Among 11 crystals of space group R3m that contain antimony, we looked for an elastic constant C44 of 16.3 GPa, within 0.8 GPa. The elastic constant C44 was computed with PET-OMat-S in UPET 0.3.1 for one candidate at a time. For each candidate, the formation energy is known from earlier calculations, as shown in the following table.

| candidate | formation energy (eV/atom) |
|---|---|
| In5SbAs3P | −0.1860 |
| Al5Sb3AsP | −0.2512 |
| Al5SbAs3P | −0.4072 |
| AlIn4Sb5 | −0.1076 |
| AlIn4Sb2P3 | −0.1436 |
| Ga4In3Sb7 | −0.1097 |
| Al8SbAs2P5 | −0.4970 |
| In3Au2Sb | −0.1705 |
| Al4InSb2As3 | −0.2659 |
| AlBSb2 | 0.3089 |
| Ga5SbAs3P | −0.2784 |

Among crystals of space group R3m that contain antimony, a higher formation energy mostly goes with a lower elastic constant C44, according to earlier results. This trend guided the search. The first calculation, for Al5SbAs3P, gives 33.2 GPa. The result exceeds the target. AlIn4Sb5, with its higher formation energy of −0.1076 eV/atom, gives 15.9 GPa. Its value matches 16.3 GPa within the tolerance, so this crystal is the one we looked for.